Sought: the biaxial strain in the (100) plane that brings the volume per atom of HfMn3Fe3SiGe5 (P2) to 12.901 Å³, within 0.030 Å³. Each run uses PBEsol in the unnamed code. The choice is limited to -1.6, -0.8, 0, +0.8 and +1.6 %, since calculations are possible at these settings and at no others.

Starting at 0 %, the result is 13.057 Å³.

It is known that stretching a crystal usually gives it more volume. Because the current value is too high, the next run used -0.8 % and obtained 12.910 Å³.

Since the result is within the tolerance, the search ends.